Screening crystals of three elements for a target Young's modulus

Among 8 crystals of three elements, we look for a Young's modulus of 155.17 GPa, allowing 8.00 GPa. Candidates are calculated one after another with MACE-MPA-0 in MACE 0.3.16. The table below lists the volume per atom for every candidate, taken from earlier calculations.

| candidate | structure | volume per atom (Å³) |
|---|---|---|
| Lu2MgGa | Heusler | 23.165 |
| LiAuTe | Fddd | 26.805 |
| NbVMn | Imma | 14.408 |
| Fe2Ni3Pt3 | P4mm | 13.227 |
| VNiPt | Imm2 | 13.211 |
| ZrVS4 | Pc | 18.178 |
| TaVO4 | P2_1 | 10.702 |
| Zr3V2N5 | Immm | 11.069 |

Among crystals of three elements, a larger volume per atom has mostly gone with a lower Young's modulus in earlier results. We use this to pick candidates.

1. Our first calculation, for VNiPt, yields 273.21 GPa.
2. The value is above the target. The next candidate should have a larger volume per atom. ZrVS4 has 18.178 Å³, and it gives 78.14 GPa.
3. By a linear estimate the target lies at a volume per atom of about 16.217 Å³. NbVMn (14.408 Å³) is the nearest candidate left and gives 213.50 GPa.

After three runs, the search ends without a match. The results so far, together with the rule guiding the search, place the wanted volume per atom between 14.408 Å³ and 18.178 Å³, but none of the untried candidates falls in that range. The closest result was that of NbVMn, at 213.50 GPa.